The task is to find, among 10 crystals of space group I-42d, one with a band gap of 3.395 eV within 0.100 eV. Candidates are calculated one after another using PBEsol in GPAW with local orbitals. Structural relaxation was done beforehand, with r2SCAN.

The mean atomic mass needs no calculation, as it is known for all candidates. It is shown in the table below.

```
candidate,mean atomic mass (u)
GeSnP2,63
MgGeP2,40
CdGeP2,62
InCuSe2,84
InCuTe2,108
CuGeP2,50
GaCuTe2,97
BeSiN2,16
Be2SeS,32
GePbP2,85
```

In earlier results for crystals of space group I-42d, crystals with a higher mean atomic mass have usually had a smaller band gap. The search makes use of this trend.

First, GeSnP2 is calculated, giving a band gap of 0.000 eV. Since the value is too low, we try BeSiN2, whose mean atomic mass is lower at 16 u. The result is 3.438 eV. That is within the tolerance, so the search ends here after two runs.